## Matching a target density among crystals with the cubic Laves structure

Which of 9 crystals with the cubic Laves structure had a density of 13.95 g/cm³, to within 0.30 g/cm³, was determined by calculating one candidate at a time with PBE in VASP. The table below gave the known mean atomic mass of each candidate.

| candidate | mean atomic mass (u) |
|---|---|
| Ta2Cu | 141.82 |
| YPt2 | 159.69 |
| GaSe2 | 75.89 |
| Si2Ge | 42.93 |
| Ta2Ag | 156.59 |
| TlOs2 | 194.95 |
| TlO2 | 78.79 |
| LuTa2 | 178.96 |
| Hg2Ru | 167.42 |

Among crystals with the cubic Laves structure, a higher mean atomic mass had mostly gone with a higher density in earlier results, and the candidates were chosen accordingly.

The first candidate was TlO2, with a density of 9.52 g/cm³. The result fell short of the target, and Ta2Cu, whose mean atomic mass was 141.82 u, was chosen for its higher mean atomic mass. It gave 12.79 g/cm³. Following a straight line through the two latest results, the target lay at a mean atomic mass of about 164.18 u. Hg2Ru, at 167.42 u, was the nearest of those left and gave 13.89 g/cm³. This was the crystal that had been looked for, and the search ended.